Candidates among crystals that contain nickel with a prescribed minimum optical phonon frequency

To find a crystal with a minimum optical phonon frequency of 36.10 cm⁻¹ (tolerance 4.00 cm⁻¹) among 10 crystals that contain nickel, we calculated candidates individually with LDA in CP2K. Earlier calculations provide the bulk modulus for every candidate, as given below.

| candidate | structure | bulk modulus (GPa) |
|---|---|---|
| Ni2Sn | P6_3/mmc | 188.16 |
| Ni3Sn2Bi2 | Cm | 109.50 |
| Ni3Sn2Sb2 | C2/m | 120.19 |
| CoNi4Si10 | I4/m | 173.10 |
| Ni4Te3Se | P4mm | 56.52 |
| Co2NiTe4 | spinel | 106.18 |
| NiCu2Hg | P4/mmm | 176.50 |
| ZrNi3 | Cu3Au type | 215.28 |
| Ni3Ge | Cu3Au type | 244.52 |
| AlNiCu | P3m1 | 167.67 |

Guided by earlier results for crystals that contain nickel, candidates were chosen on the basis that a higher bulk modulus mostly goes with a higher minimum optical phonon frequency among them.

Starting with Co2NiTe4, we obtain a minimum optical phonon frequency of 89.21 cm⁻¹.

Next, Ni4Te3Se was chosen for its lower bulk modulus of 56.52 GPa, since the previous value was too high. It yields 36.47 cm⁻¹.

The search among crystals stopped here, with the sought crystal identified after two runs.